The aim is to find a crystal among 10 crystals that contain aluminium whose density is 5.3 g/cm³, accurate to 0.2 g/cm³. Candidates are run one at a time with LDA in Quantum ESPRESSO. The following table lists the candidates together with their mean atomic mass, known beforehand.

| candidate | structure | mean atomic mass (u) |
|---|---|---|
| Al3Cu2Pt | P4/mmm | 67 |
| Al8Co3Ir5 | Amm2 | 85 |
| Al2AsP | P-4m2 | 40 |
| LaAl3Au | I4mm | 83 |
| V2Al | I4/mmm | 43 |
| AlGa2As3 | P3m1 | 65 |
| AlPO4 | I-4 | 20 |
| Al4AsN3 | P-43m | 28 |
| Sc3AlN4 | P4/mmm | 27 |
| ScAlCu2O4 | P-3m1 | 33 |

Among crystals that contain aluminium, a higher mean atomic mass has mostly gone with a higher density in earlier results. We use this to choose the next candidate. The search begins with Sc3AlN4, giving 4.4 g/cm³. The value falls short of the target, which points to a higher mean atomic mass. The next candidate is ScAlCu2O4, with 33 u, giving 5.0 g/cm³. The linear estimate from the last two results is a mean atomic mass of about 36 u. The closest remaining candidate is Al2AsP, at 40 u, which gives 3.1 g/cm³. With Al2AsP, the result moves further from the target rather than closer, so the mean atomic mass alone cannot guide the search. We keep going. Since the value is too low, a crystal with a higher mean atomic mass comes next. That is Al3Cu2Pt, at 67 u, and it yields 8.5 g/cm³. This is above the target, so we move to a crystal with a lower mean atomic mass, namely V2Al (43 u), which gives 5.3 g/cm³. That matches the target of 5.3 g/cm³, and the search stops after five runs.